**The biaxial strain in the (0001) plane at which GaIn2N3 (P-3m1) reaches a chosen density**

The question was at which biaxial strain in the (0001) plane the density of GaIn2N3 (P-3m1) comes to 7.70 g/cm³, within 0.02 g/cm³. I answered it by calculations with MACE-MPA-0 in MACE. Runs are possible only at the following settings: 0, +1, +2 and +3 %.

I began at 0 %, which gave 7.96 g/cm³.

It is known that stretching a crystal usually lowers its density. As the value was too high, the next run used +2 %, and the result was 7.74 g/cm³.

That moved in the right direction but fell short, so the next run was further on, at +3 %, giving 7.63 g/cm³.

I was not able to find a setting that reaches the target. The results for +2 % and +3 %, which are adjacent among the available settings, bracket 7.70 g/cm³ without either being within the tolerance. The closest result is that of +2 %, 7.74 g/cm³. On a straight line between the two, the target would be reached at about +2.4 %.